**Adjustment of the band gap of ZrO2 (P4_2/nmc) by biaxial strain in the (001) plane**

At which biaxial strain in the (001) plane does the band gap of ZrO2 (P4_2/nmc) come to 4.226 eV, to within 0.040 eV? Calculations with RPBE in PySCF are used to answer this. All structures used here were previously relaxed with PBE. Calculations are available only at the following settings: -1.5, 0, +1.5 and +3 %.

A first calculation at 0 % returns 4.113 eV. Being too low, this value calls for a second run, since the direction cannot be inferred from one point. At −1.5 % the result is 4.252 eV. With this result inside the tolerance, the search is complete after two runs.